### Search among crystals that contain molybdenum for a crystal with the wanted density

Among 9 crystals that contain molybdenum, we look for one whose density equals 7.9 g/cm³, within 0.3 g/cm³, calculating one candidate after another with r2SCAN in GPAW 26.7.0. Below, each candidate appears with its known mean atomic mass.

\begin{tabular}{lr}
\hline
candidate & mean atomic mass (u) \\
\hline
TiVMoSi6 (P2) & 40.36 \\
Ta2Mo3 (C2/m) & 129.95 \\
TiTaMo2 (Heusler) & 105.18 \\
WMoC2 (Pmm2) & 75.95 \\
NbW2Mo (Pm) & 139.13 \\
ZrMoSi2 (Pmm2) & 60.84 \\
TiMo2 (cubic Laves) & 79.92 \\
TaMo7 (C2/m) & 106.57 \\
TaWMo2P4 (Pmm2) & 85.07 \\
\hline
\end{tabular}

Earlier results for crystals that contain molybdenum show that those with a higher mean atomic mass mostly have a higher density. This guides the choice of the next candidate. The first candidate is ZrMoSi2, with a density of 6.1 g/cm³. Too low, so we turn to TiMo2, whose mean atomic mass of 79.92 u is higher. It gives 7.9 g/cm³. This crystal is the one the search looks for, so the search ends here.